## Search over biaxial strain in the (001) plane for a target in-plane stress of Li9BiSb2 (Immm)

Search over biaxial strain in the (001) plane for Li9BiSb2 (Immm). Target in-plane stress: -1.068 GPa within 0.200 GPa. Each run is a PBEsol calculation in GPAW. The available settings are -1.5, -0.75, +0.75 and +1.5 %. No others can be run.

The search starts at -0.75 %, which gives -0.701 GPa. More stretching needs more tensile stress. The value so far is too high. So -1.5 % is tried next. It gives -1.456 GPa. -1.5 % and -0.75 % are adjacent settings. Their results bracket the target of -1.068 GPa. Neither lies within the tolerance. The nearer one is -0.75 %, giving -0.701 GPa. The target would be reached at about -1.11 % on a straight line between them.